The aim is to find the biaxial strain in the (001) plane at which the mean nearest-neighbour distance of HfTiPb2O6 (I4/m) reaches 2.123 Å, within 0.001 Å. This is determined by calculations with PET-OMat-S in UPET 0.3.1. The set of admissible settings is restricted to -2.25, -1.5, -0.75 and 0 %.

A first calculation is carried out at 0 %. It gives 2.137 Å. With the value too high, the relation that stretching a crystal usually moves its atoms apart determines the side on which to continue. The run at -0.75 % returns 2.130 Å. A straight line through the last two runs reaches the target at about -1.50 %. The nearest available setting is -1.5 %, which gives 2.123 Å. The result matches the target within the tolerance, and the workflow stops after three runs.